We look for the strain along [001] under uniaxial stress that brings the minimum direct gap of GeO2 (rutile) to 1.704 eV, within 0.020 eV, calculating each setting with PBE in FLEUR. Before these calculations, the structures were relaxed with PBEsol. Only the settings -1.5, -0.75, 0, +0.75 and +1.5 % are available, so the search is limited to these values.

First setting: 0 %. Result: 1.627 eV. This falls short of the target. A second run at +0.75 % shows how the value responds, giving 1.547 eV. A linear estimate based on the last two runs gives -0.72 %. Next is -0.75 %, the closest available setting, with a result of 1.708 eV. This is within the tolerance, so the search ends here.